The task: find, among 8 films with (311) faces, one with a density of states near the Fermi level of 1.19 states/eV per atom, to within 0.05 states/eV per atom. Each candidate is calculated separately with r2SCAN in the unnamed code.

The table lists the mean nearest-neighbour distance for each candidate. These values come from earlier calculations.

```
candidate	crystal structure	film	mean nearest-neighbour distance (Å)
Ni9Si16Ge2(311)	–	15 Å, Ge at the surface	2.29
Ag(311)	fcc	12.2 Å	2.85
NiSi2(311)	fluorite	19.5 Å	2.30
Pt(311)	fcc	7.1 Å	2.67
Ir(311)	fcc	6.9 Å	2.59
Al2Ni9Si16(311)	–	15 Å, Al at the surface	2.28
Ni9Si16Sn2(311)	–	15 Å, Sn at the surface	2.29
Pd(311)	fcc	3.5 Å	2.68
```

For films with (311) faces, a larger mean nearest-neighbour distance mostly means a higher density of states near the Fermi level. We use this to choose the next candidate.

1. The first candidate is Pt(311). Its density of states near the Fermi level comes out at 1.54 states/eV per atom.
2. The result is above the target. Next: a crystal with a smaller mean nearest-neighbour distance, namely Ir(311) (2.59 Å). Result: 1.21 states/eV per atom.

The result is within the tolerance of the target. We have found the crystal.